## Matching a wanted minimum optical phonon frequency across crystals that contain aluminium

Which of 9 crystals that contain aluminium has a minimum optical phonon frequency of 198.1 cm⁻¹, within 3.0 cm⁻¹? The minimum optical phonon frequency is calculated with PBE in GPAW 26.7.0, one candidate at a time.

From earlier calculations, the candidates have the following bulk moduli:

| candidate | bulk modulus (GPa) |
|---|---|
| Al4SbAsP2 (Cm) | 68 |
| Al2CoNi (Heusler) | 163 |
| AlGa2As3 (P3m1) | 64 |
| Al2PN (Pmc2_1) | 125 |
| AlBSb2 (P-4m2) | 66 |
| Al3AsP2 (P3m1) | 77 |
| HgAl2Se4 (spinel) | 62 |
| AlGa2Sb2As (Imm2) | 51 |
| AlAg3 (Cu3Au type) | 98 |

The choice of candidate rests on a trend from earlier results for crystals that contain aluminium. Those with a higher bulk modulus mostly show a higher minimum optical phonon frequency.

The calculation for AlBSb2, the first candidate, gives 71.0 cm⁻¹. This is too low, so the next candidate has a higher bulk modulus: Al2CoNi, at 163 GPa. It gives 198.4 cm⁻¹. The match is within the tolerance, so the search over crystals is complete.